**Matching a required minimum direct gap within crystals that contain aluminium**

The task is to find, among 13 crystals that contain aluminium, one whose minimum direct gap is 6.3 eV within 0.1 eV. The minimum direct gap comes from G0W0@PBE calculations in VASP 6.6.1, run for one candidate at a time. Before these calculations, the structures had been relaxed with PBE. The table below gives the known mean atomic mass of each candidate.

\begin{tabular}{lr}
\hline
candidate & mean atomic mass (u) \\
\hline
YAl2BN4 (P3m1) & 26 \\
ScAlN2 (R-3m) & 25 \\
Sr2AlSbO6 (Fm-3m) & 42 \\
HfAl2CdO6 (P-3m1) & 44 \\
GaAl3N4 (P3m1) & 26 \\
AlBO3 (R-3c) & 17 \\
YAlN2 (R-3m) & 36 \\
LiZr2AlO6 (Pmm2) & 31 \\
AlIn2P3 (I-4m2) & 58 \\
Al2SiGeO7 (Cm) & 24 \\
Sc2AlInN4 (P2/m) & 36 \\
LaScAl2O6 (P-3m1) & 33 \\
Al5InP6 (Cm) & 36 \\
\hline
\end{tabular}

Earlier results for crystals that contain aluminium show that those with a higher mean atomic mass mostly have a smaller minimum direct gap. That guides the choice of the next candidate.

1. The search begins with YAlN2, which gives 3.0 eV.
2. Too low. The next candidate is AlBO3, whose mean atomic mass is lower at 17 u, and it gives 8.6 eV.
3. A straight line through the last two results puts the target at a mean atomic mass of about 25 u. Of the remaining candidates, ScAlN2 comes closest with 25 u, and it gives 3.9 eV.
4. A linear estimate from the last two points places the target near a mean atomic mass of 21 u. The nearest candidate left is Al2SiGeO7 (24 u), which gives 6.2 eV.

That matches the target within the tolerance, so the search stops with this crystal.